The aim here is a minimum direct gap of 4.12 eV for Li2TaNbO6 (R3), accurate to 0.01 eV, and the setting to vary is the pressure. All runs use PBEsol in VASP 6.6.1. It is worth stating the constraint explicitly: the only settings available for runs are 0, 3, 6, 9 and 12 GPa.

The first run, at 9 GPa, gives 4.06 eV. The value is below the target. With a single point the direction is not yet known, so a second run follows at 6 GPa. It gives 4.08 eV. The straight line through the two most recent results crosses the target close to 0.0 GPa. So we run at 0 GPa, the nearest setting, and get 4.12 eV. This is within the tolerance, and the search is complete after three runs.